# Search over share of P replaced by N for a prescribed lattice parameter c of AlGa4P5 (Imm2)

The aim here is to find the share of P replaced by N for which AlGa4P5 (Imm2) has a lattice parameter c of 4.488 Å, to within 0.050 Å. Calculations were carried out with SevenNet at the SevenNet-0 level. Runs are available at 0, 20, 60, 80 and 100 % and at no other settings.

The initial setting of 0 % results in 5.508 Å. Since the first run was made at an extreme setting and the value obtained was too high, the remaining settings all lie on one side. Of these, 60 % is the next, and it gives 4.975 Å. The change is in the correct direction but too small. A run at 80 %, further along, gives 4.714 Å. A linear estimate based on the last two points places the target near 97 %. We therefore ran at 100 %, the closest setting available, and obtained 4.512 Å. With the target of 4.488 Å now matched within the tolerance, the search ends after four runs.